# Selecting from crystals that contain cadmium a crystal of given band gap

Which of 10 crystals that contain cadmium attains a band gap of 0.6 eV, within a tolerance of 0.1 eV? Candidates are calculated in turn, at the r2SCAN level in VASP. Earlier calculations give the formation energy of each candidate, as listed in the table below.

```
candidate     structure  formation energy (eV/atom)
Zn3CdTeSe2S          Cm                     -0.7426
CdPb2Te3          P-3m1                     -0.4672
CdSnBi2           I-42d                      0.0465
Cd2TeSe             R3m                     -0.6392
CdAu3             Fm-3m                     -0.1158
Mg3Cd2O5           R-3m                     -2.2677
In2CdS4             I-4                     -0.7742
Zn4Cd4Te5Se3         Pm                     -0.6286
Li2MgCd        P6_3/mmc                     -0.0850
CsLuCdTe3          Cmcm                     -1.2531
```

The choice is guided by earlier results for crystals that contain cadmium, in which the band gap is mostly smaller where the formation energy is higher.

The calculation for CdPb2Te3, the first candidate, yields 0.3 eV. As the result falls short of the target, the next candidate should have a lower formation energy. Cd2TeSe, with -0.6392 eV/atom, yields 0.6 eV. As the value lies within the tolerance of the target, this crystal is the one sought, found after two runs.